This entry identifies which of 10 nitrogen-doped crystals has a gap between filled and empty levels of 1.14 eV, within 0.07 eV. It calculates the gap between filled and empty levels for one candidate at a time with r2SCAN in VASP 6.6.1.

For each candidate, the change in volume per atom is already known from earlier calculations:

| candidate | crystal structure | defect | change in volume (%) |
|---|---|---|---|
| In4AsP3 | P-43m | N-doped, cell of 32 atoms | -3.7 |
| ScZnGaO4 | R3m | N-doped, cell of 28 atoms | 0.6 |
| ScAl2GaO6 | Imm2 | N-doped, cell of 40 atoms | 0.9 |
| Ge3SnO8 | Cmmm | N-doped, cell of 24 atoms | 1.0 |
| GeSn3O8 | Immm | N-doped, cell of 24 atoms | 0.9 |
| ScBiSO2 | P-6m2 | N-doped, cell of 30 atoms | 0.7 |
| Si5SnC6 | P31m | N-doped, cell of 36 atoms | -0.2 |
| Li3NbO4 | I-43m | N-doped, cell of 32 atoms | 0.8 |
| MnO | R-3m | N-doped, cell of 28 atoms | -1.2 |
| Zr2HfTiO8 | Cmmm | N-doped, cell of 24 atoms | 0.9 |

For nitrogen-doped crystals, earlier results link a larger change in volume per atom to a larger gap between filled and empty levels in most cases. The choice of the next candidate follows this trend.

N-doped ScZnGaO4 comes first and gives 0.00 eV. Too low. A candidate with a larger change in volume per atom follows, namely N-doped Ge3SnO8 at 1.0 %, and yields 1.62 eV. The value is too high, so N-doped ScBiSO2, with a smaller change in volume per atom of 0.7 %, comes next and gives 1.07 eV. The search ends here, after three runs, with this crystal as the answer.